My goal was to find, among 8 crystals of four elements, one whose effective hole mass comes to 1.903 mₑ within 0.050 mₑ. I ran AM05 calculations in VASP for one candidate at a time. Before these calculations I had relaxed the crystal structures with PBEsol. Here is the band gap for each candidate, taken from earlier calculations:

```
candidate    structure  band gap (eV)
AlGa2BN4            Cm          2.851
Si4GeSn3C8         R3m          0.872
ScZnInO4           R3m          1.896
YAlGa2P4            Pm          0.905
AlGa2In3P6          C2          1.255
HfSi2GeO8         Imm2          2.718
Cs2Sn2BrCl5       Cmmm          0.506
MgCd2Te2Se        P3m1          0.651
```

From what we already know about crystals of four elements, a larger effective hole mass usually comes with a larger band gap. That guided the next pick.

I began with YAlGa2P4 and found an effective hole mass of 0.968 mₑ.

Too low. Next I took ScZnInO4, whose band gap is larger (1.896 eV), and got 1.922 mₑ.

That makes this the crystal I was after, matching 1.903 mₑ closely enough.